## Looking among crystals of three elements for one with a given longitudinal speed of sound

Here the task is to pick, out of 13 crystals of three elements, one whose longitudinal speed of sound is 4.6 km/s, within 0.1 km/s. Each candidate is run separately with vdW-DF-C09 in SIESTA 5.4.2.

Based on earlier calculations, the candidates have the following mean nearest-neighbour distance:

```
candidate	structure	mean nearest-neighbour distance (Å)
Ba3Al2In2	Immm	3.093
GaAlAs2	R3m	2.471
MgScAg2	Heusler	2.883
Li2SiTe3	Imm2	2.589
Si2GeSn	P-4m2	2.493
YHfNi4	F-43m	2.581
AlGaSe5	I-4	2.489
CaSiF6	Fm-3m	1.779
Cs2BrF	P4/mbm	3.027
LaScO3	P-6m2	2.215
YGaO3	cubic perovskite	2.063
ScZnGe	P-62m	2.624
BaPbO3	cubic perovskite	2.343
```

The choice is guided by a trend seen in earlier results for crystals of three elements: a larger mean nearest-neighbour distance mostly goes with a lower longitudinal speed of sound.

1. I began with ScZnGe and got a longitudinal speed of sound of 4.9 km/s.
2. To bring the value down, MgScAg2 is next, as its mean nearest-neighbour distance is larger (2.883 Å). The result is 4.6 km/s.

Close enough: this is the crystal that was wanted.